Finding the right pressure for the lattice parameter a of Y2Sc3AlN6 (C2/m)

For Y2Sc3AlN6 (C2/m), we want a lattice parameter a of 5.5772 Å (within 0.0070 Å) and ask which pressure gives it. Calculations with PBE in the unnamed plane-wave code were used to find out. The calculations could be done at 0, 5, 10 and 15 GPa only.

The run at 0 GPa comes out at 5.6730 Å. Our current value is too high. From physics we expect that pressure usually shortens the lattice parameters. Following that, we chose 10 GPa, and it gave 5.5735 Å.

So the answer is 10 GPa, where the value is 5.5735 Å. Getting there took two runs. Interpolated from our runs, the setting for exactly 5.5772 Å is about 9.63 GPa.